The aim was to identify the biaxial strain in the (001) plane at which ZnCdCu4Sn2S8 (C2) has a density of 4.542 g/cm³, within 0.010 g/cm³. To this end, HSE06 calculations were carried out with VASP. The available settings are restricted to -2, -1, 0, +1 and +2 %.

A first run at 0 % gave 4.603 g/cm³.

The value obtained so far was too high. Since stretching a crystal usually lowers its density, the search moved to +1 %, which gave 4.548 g/cm³. This result agrees with the target within the tolerance, so that no further runs were required.